Matching a required minimum direct gap within a set of crystals that contain caesium

Here the search runs over 11 crystals that contain caesium. The aim is a minimum direct gap of 2.26 eV, within 0.10 eV, and each candidate is calculated separately with PBE+D3(BJ) in CP2K 2026.2. Before these calculations were made, the structures were relaxed with PBEsol, a different method.

For every candidate the mean atomic mass is already known, and the table below lists it.

| candidate | mean atomic mass (u) |
|---|---|
| Cs2Ag2SiGeO6 (C2) | 56.52 |
| Cs6CuAuO2 (P-6m2) | 109.00 |
| CsBr2Cl (P4/mmm) | 82.04 |
| Cs2SiSe3 (C2/m) | 88.47 |
| Cs4MgAs2Cl12 (R-3m) | 59.54 |
| Cs2CdTe2O6 (R-3m) | 66.31 |
| CsCSN (Pnma) | 47.75 |
| Cs2CdS2O6 (R-3m) | 48.94 |
| CsGaTe2 (C2/c) | 114.46 |
| CsKH2F4 (I422) | 31.25 |
| Cs4Au6S5 (P31m) | 124.92 |

Within crystals that contain caesium, earlier results show a higher mean atomic mass mostly paired with a smaller minimum direct gap, and this is what guides the choice here.

We begin with Cs2CdTe2O6 and obtain 3.61 eV. This is too high, so the next candidate should have a higher mean atomic mass: Cs2SiSe3, with a mean atomic mass of 88.47 u. It gives 2.20 eV. Cs2SiSe3 meets the target with 2.20 eV, after two runs.